In this example we had 13 crystals with the Heusler structure and wanted to find one with a maximum zone-centre phonon frequency without LO shift of 130.5 cm⁻¹, within 7.0 cm⁻¹. We calculated the maximum zone-centre phonon frequency without LO shift with MACE-MPA-0 in MACE 0.3.16, one candidate at a time.

For every candidate, the mean atomic mass was known in advance. It is given in the table below.

```
candidate,mean atomic mass (u)
MnInCo2,71.9
Li2LaGa,55.6
LiCrRu2,65.3
ZrCu2Au,103.8
TiHgPt2,159.7
Al2NiW,74.1
MnW2Si,112.7
Mg2AuAs,80.1
TiZn2Ni,59.3
Ni2AuPb,130.4
AlRu2Mo,81.3
LiAg2Sb,86.1
LiCdAg2,83.8
```

Our choice was guided by earlier results for crystals with the Heusler structure. In those, a higher mean atomic mass had mostly come with a lower maximum zone-centre phonon frequency without LO shift.

1. The search started with Li2LaGa. The calculation gave 303.4 cm⁻¹.
2. The last value was too high, so we looked for a higher mean atomic mass. With 112.7 u, MnW2Si fit, and it gave 276.8 cm⁻¹.
3. Since the value was too high, the next candidate needed a higher mean atomic mass. We took TiHgPt2 (159.7 u), which gave 134.9 cm⁻¹.

That was close enough, and we had found the crystal we were after.